Among 12 crystals that contain gallium, one with a minimum direct gap of 2.314 eV, within 0.080 eV, is wanted. Calculations with PBE in CP2K treat one candidate at a time. The mean nearest-neighbour distance of each candidate has been calculated before. The table that follows reports these results.

| candidate | mean nearest-neighbour distance (Å) |
|---|---|
| AlGaO3 (Pmn2_1) | 1.7555 |
| Al3GaSb4 (P3m1) | 2.6962 |
| Y2GaInN4 (P-42m) | 2.1191 |
| Ga4SiO8 (C2/m) | 1.8468 |
| ScAl2Ga2N5 (R3m) | 1.9518 |
| ScAl2Ga3As6 (P3m1) | 2.5084 |
| GaAgO2 (P6_3/mmc) | 2.0552 |
| GaInCu2O4 (P-3m1) | 1.9390 |
| Al2GaN3 (Immm) | 2.0425 |
| GaInTeS (Pm) | 2.5574 |
| Al4GaIn2N7 (Imm2) | 1.9485 |
| Al4Ga3As3P4 (R3m) | 2.4119 |

Among crystals that contain gallium, a larger mean nearest-neighbour distance has in earlier results mostly gone together with a smaller minimum direct gap. The search draws on this tendency.

The first candidate is Al3GaSb4. Its minimum direct gap comes out as 0.379 eV.

The result falls short of the target. We therefore turn to GaInCu2O4, whose mean nearest-neighbour distance of 1.9390 Å is smaller. Its value is 0.849 eV.

Too low a result points to a crystal with a smaller mean nearest-neighbour distance. The choice is AlGaO3, with 1.7555 Å. It yields 2.316 eV.

The tolerance is satisfied. The search ends with this crystal.